GaInSe2 (R3m), maximum zone-centre phonon frequency without LO shift. Want 254 cm⁻¹, within 1 cm⁻¹. Will scan biaxial strain in the (0001) plane. PBE+D3(BJ) calculations in VASP. Settings are limited to -1, 0, +1 and +2 %. Other values cannot be run.

Run 1, at 0 %, gives 263 cm⁻¹.
Value too high so far. Direction unknown, so tried +1 %. Got 259 cm⁻¹.
A line through the last two points hits the target near +2.2 %. Closest option is +2 %. Got 254 cm⁻¹.
Close enough to 254 cm⁻¹. Search done after three runs.